The Fermi velocity of CoPtO2 (R-3m) depends on the pressure. Which pressure gives 6.665 ×10⁵ m/s, within 0.030 ×10⁵ m/s? PBEsol calculations in VASP are used to find out. Runs are available only at 0, 5, 10 and 15 GPa.

The search starts at 0 GPa. The result is 6.300 ×10⁵ m/s. The first run sat at an extreme setting and came out too low. That leaves settings on one side only. 10 GPa is next. It gives 6.656 ×10⁵ m/s. This is within the tolerance. The search ends.